Choosing the pressure for CaF2 (fluorite) to reach a set band gap

Which pressure gives CaF2 (fluorite) a band gap of 7.6 eV, within 0.1 eV? To find out, we ran LDA calculations in Elk 10.4.9 at several settings. These calculations start from structures that had previously been relaxed with PBEsol. The available settings for this search are 0, 5, 10 and 20 GPa, so the answer has to be taken from these alone.

We begin at 0 GPa, which yields 7.0 eV.

Since the value from the first run is too low and that run already used the end of the range, every remaining candidate lies on one side. The next candidate, 10 GPa, gives 7.6 eV.

The search is therefore complete after two runs.